The question was which of 13 crystals of space group P3m1 had a mean nearest-neighbour distance of 2.365 Å, within 0.030 Å. I calculated the mean nearest-neighbour distance for one candidate at a time with optB88-vdW in CP2K 2026.2.

The table below gives the known mean atomic mass of each candidate.

| candidate | mean atomic mass (u) |
|---|---|
| Si4Ge3Sn2C3 | 50.31 |
| ScInGe2Te5 | 104.78 |
| ZrTa3Al2C2 | 89.01 |
| SnIBr | 108.50 |
| Re2Te3S | 131.21 |
| TaMoTe3S | 115.29 |
| In2PN | 68.66 |
| TiMoSeS3 | 53.16 |
| HfW2CN2 | 97.70 |
| Ga2PN | 46.11 |
| TaNbTe2Se2 | 114.50 |
| Ga5BP2N4 | 39.78 |
| Al2PN | 24.74 |

Among crystals of space group P3m1, earlier results showed mean atomic mass and mean nearest-neighbour distance mostly rising together: a higher mean atomic mass usually meant a larger mean nearest-neighbour distance. This guided the choice. My first pick was Re2Te3S, with a result of 2.630 Å. Since the value was too high, I went for ScInGe2Te5, with a lower mean atomic mass of 104.78 u. It came out at 2.893 Å. The step to ScInGe2Te5 led away from the target, against expectation, so the mean atomic mass did not tell the whole story. The search continued. Since the value was too high, I went for Si4Ge3Sn2C3, with a lower mean atomic mass of 50.31 u. It came out at 2.198 Å. From a linear estimate based on the last two results, the target corresponded to a mean atomic mass of roughly 63.40 u. The closest remaining candidate was In2PN, at 68.66 u, which gave 2.307 Å. A straight line through the last two results put the target at a mean atomic mass of about 78.42 u. Of the crystals left, ZrTa3Al2C2 came nearest (89.01 u), and it gave 2.367 Å. That matched the target of 2.365 Å within the tolerance, which made this crystal the answer.